The question here is at which pressure the density of CaClF (P4/nmm) reaches 3.161 g/cm³, within 0.010 g/cm³. We answer it with calculations using PBE in GPAW. Keep in mind that runs exist for 0, 2, 4 and 6 GPa only.

Starting at 0 GPa, we obtain 2.956 g/cm³. Given that the value is too low and that pressure raises the density, the appropriate next setting is 2 GPa. It yields 3.067 g/cm³. From a linear estimate based on the last two runs, the target should lie at about 3.7 GPa. Running at 4 GPa, the closest available setting, gives 3.159 g/cm³. The result lies within the tolerance, and no further runs are needed.